To identify a crystal with a minimum direct gap of 6.02 eV (tolerance 0.20 eV) among 11 crystals of space group R-3m, candidates were calculated sequentially with PBEsol in GPAW 26.7.0.

Values of volume per atom for each candidate, from earlier calculations, are listed below.

| candidate | volume per atom (Å³) |
|---|---|
| YOF | 12.8 |
| LiScF4 | 11.0 |
| LiSbTe2 | 27.3 |
| Sn2SeS3 | 23.9 |
| HfSn3S8 | 23.0 |
| CdCN2 | 12.9 |
| CsAgH2 | 16.4 |
| K4HgP2 | 34.8 |
| BaGeO3 | 13.1 |
| LiScS2 | 17.3 |
| LiInCl4 | 22.1 |

The selection uses a trend from earlier results for crystals of space group R-3m: where the volume per atom is larger, the minimum direct gap is mostly smaller.

For BaGeO3, the first candidate, the calculated minimum direct gap is 2.05 eV.

Too low. Moving to a smaller volume per atom, the next run is LiScF4 (volume per atom 11.0 Å³), with a result of 6.06 eV.

The result matches the target, which identifies this crystal as the one sought and ends the search.